**Search over strain along [001] under uniaxial stress for a target volume per atom of CuWO4 (P-1)**

Which strain along [001] under uniaxial stress gives CuWO4 (P-1) a volume per atom of 11.133 Å³, to within 0.010 Å³? This is determined by calculations with r2SCAN in VASP 6.6.1. The choice of setting is restricted to 0, +1, +2 and +3 %.

Run 1, at +3 %: 11.335 Å³. The current value is too high. Since stretching a crystal usually gives it more volume, the next run uses +1 %, which gives 11.198 Å³. From the last two runs, a linear estimate gives roughly +0.1 %. The closest setting that can be used is 0 %. It yields 11.130 Å³. This is within the tolerance, and the search ends after three runs.